Which of 9 crystals that contain cobalt has a mean nearest-neighbour distance of 2.6657 Å, within 0.0100 Å? I worked through them one at a time with MACE-MPA-0 calculations in MACE.

The mean atomic mass is already known for every candidate, as listed below.

| candidate | structure | mean atomic mass (u) |
|---|---|---|
| Al2Ga3Co5 | R-3m | 55.8 |
| MnFe2CoPd8 | Pmm2 | 89.7 |
| Al5CoRh4 | P4/m | 60.5 |
| CoTc3 | Cu3Au type | 87.5 |
| Ta2CoO6 | C2/m | 57.4 |
| CoNiGe2 | P2_1 | 65.7 |
| Co4Ni | C2/m | 58.9 |
| HfTa2NbAl2Co6 | P3m1 | 86.7 |
| ZnFeCo2 | P4/mmm | 59.8 |

I chose the next candidate using a trend from earlier results: for crystals that contain cobalt, a higher mean atomic mass mostly means a larger mean nearest-neighbour distance.

I started with HfTa2NbAl2Co6, which gives 2.5053 Å. The value is too low, so MnFe2CoPd8 is tried next for its higher mean atomic mass of 89.7 u. It gives 2.7001 Å. A linear estimate from the last two results gives a mean atomic mass of roughly 89.2 u, so I went with CoTc3 (87.5 u), the closest left, and got 2.6726 Å. This crystal is the one I was searching for.